My goal was to find, among 9 crystals of space group C2/m, one whose formation energy comes to -0.21 eV/atom within 0.05 eV/atom. I ran vdW-DF-cx calculations in SIESTA for one candidate at a time. Here is the volume per atom for each candidate, taken from earlier calculations:

| candidate | volume per atom (Å³) |
|---|---|
| HfTa3N4 | 11.000 |
| Zr2Hf2CN3 | 11.987 |
| FeRuBi2O6 | 12.166 |
| Ta2Se3S2 | 21.820 |
| NbPt2Te6 | 26.337 |
| Sc5InN6 | 11.539 |
| YCBr | 21.200 |
| HfTiN2 | 10.583 |
| Ba3CdFe2O6 | 15.786 |

From what we already know about crystals of space group C2/m, a higher formation energy usually comes with a larger volume per atom. That guided the next pick.

I began with HfTa3N4 and found a formation energy of -1.45 eV/atom. Too low. Next I took Ta2Se3S2, whose volume per atom is larger (21.820 Å³), and got -0.83 eV/atom. As the last result was too low, the search moved to a larger volume per atom and took NbPt2Te6 (26.337 Å³), giving -0.21 eV/atom. So this is the crystal I was looking for, and I stopped after three runs.